Screening crystals that contain cadmium by band gap

Using rVV10 in VASP 6.6.1, we calculate the band gap of 11 crystals that contain cadmium one at a time until one lies within 0.1 eV of 2.7 eV. These calculations start from structures relaxed with PBEsol.

The mean atomic mass needs no new calculation. Its values for all candidates are:

```json
[
  {"candidate": "ZnCdHg4Se6", "structure": "Cm", "mean atomic mass (u)": 121.2},
  {"candidate": "Rb2CdPbBr6", "structure": "P4/mmm", "mean atomic mass (u)": 97.0},
  {"candidate": "HgCdTe2", "structure": "R3m", "mean atomic mass (u)": 142.1},
  {"candidate": "CdAuPd6", "structure": "P4/mmm", "mean atomic mass (u)": 118.5},
  {"candidate": "ZnCdSn2O6", "structure": "R3", "mean atomic mass (u)": 51.1},
  {"candidate": "CdCO3", "structure": "R-3c", "mean atomic mass (u)": 34.5},
  {"candidate": "CdCu2SiTe4", "structure": "I-42m", "mean atomic mass (u)": 97.2},
  {"candidate": "Rb2CdPbCl6", "structure": "P4/mmm", "mean atomic mass (u)": 70.3},
  {"candidate": "ZnCdC2O6", "structure": "R-3", "mean atomic mass (u)": 29.8},
  {"candidate": "ZnCdC2O6", "structure": "R32", "mean atomic mass (u)": 29.8},
  {"candidate": "Rb2CdPbI6", "structure": "P4/mmm", "mean atomic mass (u)": 125.2}
]
```

Earlier results for crystals that contain cadmium suggest a rule. Those with a higher mean atomic mass mostly show a smaller band gap, and this steers the choice.

Starting with CdAuPd6, we get 0.0 eV. We need a higher value and therefore a lower mean atomic mass. The next candidate, ZnCdC2O6 (R-3) (29.8 u), yields 3.2 eV. Drawing a straight line through the last two results gives a mean atomic mass of about 43.7 u for the target. Next, then, is ZnCdSn2O6 (51.1 u), with 1.2 eV. A straight line through the last two results puts the target at a mean atomic mass of about 35.1 u. Of those left, CdCO3 comes nearest (34.5 u), and it gives 2.7 eV. The search ends with this crystal, which meets the target after four runs.